Calculations with PBEsol in the unnamed plane-wave code were used to find the biaxial strain in the (001) plane at which Y2ScInN4 (Cm) has a density of 6.106 g/cm³, within 0.010 g/cm³. No setting other than -2, -1, 0, +1 and +2 % is accessible to the calculations.

The initial run at 0 % resulted in 6.223 g/cm³. So far the result is too high. It is known that stretching a crystal usually lowers its density. The search therefore moves to +1 %. There the value is 6.148 g/cm³. The last two runs define a straight line that meets the target at roughly +1.6 %. The nearest setting we could use was +2 %, and it gave 6.079 g/cm³. No available setting meets the tolerance. The results for +1 % and +2 %, two adjacent settings, lie on either side of 6.106 g/cm³. The better of these is +2 %, giving 6.079 g/cm³. Interpolating linearly between them, the target would be reached at about +1.6 %.